## Setting the volume per atom of CuPd2Sn (P4/mmm) through adjustment of the pressure

This section determines, by SevenNet-l3i5 calculations in SevenNet, the pressure that brings the volume per atom of CuPd2Sn (P4/mmm) to 15.655 Å³ with a tolerance of 0.030 Å³. Only the settings 0, 2, 4 and 6 GPa are available for these runs.

A first calculation at 0 GPa returns 15.872 Å³. It is known that pressure lowers the volume per atom. With the present value too high, the search therefore moves to 2 GPa, which returns 15.642 Å³.

The target is reached to within tolerance, and the search ends. If the runs are interpolated, 15.655 Å³ itself would be reached at about 1.89 GPa.